The aim here is to find the pressure at which Pt3Sn (Cu3Au type) attains a mean nearest-neighbour distance of 2.8433 Å, to within 0.0020 Å. The answer comes from calculations with r2SCAN, run in GPAW 26.7.0. Calculations are available only at the following settings: 0, 2, 4, 6 and 8 GPa.

The search begins at 0 GPa, where the result is 2.8513 Å. It is well established that pressure usually brings the atoms closer together. As the current result was too high, the setting 2 GPa was the sensible next choice, and it returned 2.8428 Å.

With this result inside the tolerance, the search is complete after two runs. If the value is interpolated between runs, 2.8433 Å itself corresponds to roughly 1.88 GPa.